You wanted to know what share of Th replaced by Y brings the density of ThN (rock salt) to 7.853 g/cm³, give or take 0.300 g/cm³. I ran LDA calculations in VASP to find out. Bear in mind that the only settings available for runs are 0, 25, 50, 75 and 100 %.

The first run, at 100 %, gave 6.098 g/cm³. The first run used a setting at one end of the range, and its result was too low. That leaves only the settings on one side, so I tried 50 % next, which gave 9.344 g/cm³.

Drawing a straight line through the last two results gives about 73 % for the target. The closest setting I could use was 75 %, and there the result was 7.783 g/cm³. That falls within the tolerance, so no further runs were needed.